# Which of the crystals that contain tin has the wanted longitudinal speed of sound

We seek, among 11 crystals that contain tin, a crystal whose longitudinal speed of sound is 5.64 km/s, to within 0.20 km/s. Candidates are calculated one after another with SevenNet-0 in SevenNet. The table below lists the mean nearest-neighbour distance of each candidate, as known from earlier calculations.

| candidate | structure | mean nearest-neighbour distance (Å) |
|---|---|---|
| CdSnO3 | R3c | 2.114 |
| ZrNiSn | half-Heusler | 2.668 |
| Cs2SnPbF6 | P4/mmm | 2.608 |
| BaCaSn2O6 | P4/mmm | 2.221 |
| KSn2 | cubic Laves | 3.447 |
| Mg5Sn2O7 | C2/m | 2.067 |
| SnSiO4 | P-3m1 | 1.740 |
| BaGa4Sn | P3m1 | 2.882 |
| Mg4SiSnO8 | F-43m | 1.889 |
| Si3Ge8Sn6C3 | Pm | 2.304 |
| SiGe2SnO8 | Pmmm | 1.881 |

Among crystals that contain tin, a larger mean nearest-neighbour distance has in earlier results mostly gone together with a lower longitudinal speed of sound. The search draws on this tendency.

Starting with SiGe2SnO8, we obtain 7.97 km/s. The result exceeds the target. We therefore turn to ZrNiSn, whose mean nearest-neighbour distance of 2.668 Å is larger. Its value is 4.53 km/s. The straight line through the previous two results points to a mean nearest-neighbour distance of about 2.414 Å. The nearest candidate left is Si3Ge8Sn6C3, whose mean nearest-neighbour distance is 2.304 Å. The result is 3.95 km/s. Contrary to the rule of thumb, Si3Ge8Sn6C3 takes the result further from the target. Other factors besides the mean nearest-neighbour distance must play a part. We go on. The next candidate, Mg4SiSnO8, has a smaller mean nearest-neighbour distance of 1.889 Å, since the last result was too low. It gives 7.61 km/s. A linear estimate gives a mean nearest-neighbour distance of about 2.112 Å for the target. Of the candidates left, CdSnO3 lies closest, at 2.114 Å. It gives 5.71 km/s. With this result the target is met within the tolerance. This crystal is the answer, and the search took five runs.